## Selecting from crystals of space group C2/m by density

We search 10 crystals of space group C2/m for one with a density of 8.915 g/cm³ (to within 0.200 g/cm³), calculating candidates one by one with MACE-MPA-0 in MACE. The table below gives the known mean atomic mass of every candidate.

| candidate | mean atomic mass (u) |
|---|---|
| Cd4TeSeS2 | 90.04 |
| YSc3In2P5N | 51.86 |
| Zr2CN | 52.12 |
| Mg2SiGeO6 | 24.53 |
| Nb6C5 | 56.14 |
| Rb2LaLuS4 | 76.63 |
| Ni4Pt | 85.97 |
| Co3Cu | 60.09 |
| Co3Bi2P2 | 93.82 |
| SiGeO4 | 27.45 |

Since earlier results for crystals of space group C2/m mostly pair a higher mean atomic mass with a higher density, we choose candidates accordingly. The first result, for SiGeO4, is 5.133 g/cm³. Since the value falls short, we try Co3Cu, whose mean atomic mass is higher at 60.09 u. It gives 8.908 g/cm³. This crystal fits the search, and no further candidates need to be checked.